Finding the biaxial strain in the (100) plane at which LaTaSiGeO8 (I-4m2) has the required density

PBE calculations in CP2K are used to find at which biaxial strain in the (100) plane the density of LaTaSiGeO8 (I-4m2) equals 6.133 g/cm³, within 0.010 g/cm³. Calculations can be carried out only at the following settings: -1.5, -0.75, 0, +0.75 and +1.5 %.

The search starts at 0 %, which gives 6.003 g/cm³. So far the result is too low, and stretching a crystal usually lowers its density. This points to -0.75 % as the next setting, which yields 6.067 g/cm³. A straight line through the last two runs reaches the target at about -1.52 %. The nearest available setting is -1.5 %, which gives 6.132 g/cm³. The search is complete, since this value is within the tolerance.

All runs described above are listed below in the order in which they were made.

```
strain (%)  density (g/cm³)
0                     6.003
-0.75                 6.067
-1.5                  6.132
```